## Finding the right share of Al replaced by In for a target formation energy in Al6SbAs3P2 (Cm)

For Al6SbAs3P2 (Cm), I searched for the share of Al replaced by In that sets its formation energy to -0.20 eV/atom, within 0.01 eV/atom, using PBE in the unnamed plane-wave code. I could only run the calculations at 0, 16.7, 66.7, 83.3 and 100 %, so the answer has to come from those settings.

My first run, at 0 %, gives -0.46 eV/atom.

Because I had started at an extreme setting and fallen short, there was only one direction left to go. I moved to 16.7 % and obtained -0.42 eV/atom.

That step went the right way but not far enough, so I went further, to 66.7 %. It gives -0.28 eV/atom.

The linear estimate from the last two runs is about 95 %. The nearest setting I can use is 100 %, which gives -0.20 eV/atom.

This is within the tolerance, so the search is over.

Here is the full record of those runs, in the order they were made.

\begin{tabular}{lr}
\hline
share replaced (\%) & formation energy (eV/atom) \\
\hline
0 & -0.46 \\
16.7 & -0.42 \\
66.7 & -0.28 \\
100 & -0.20 \\
\hline
\end{tabular}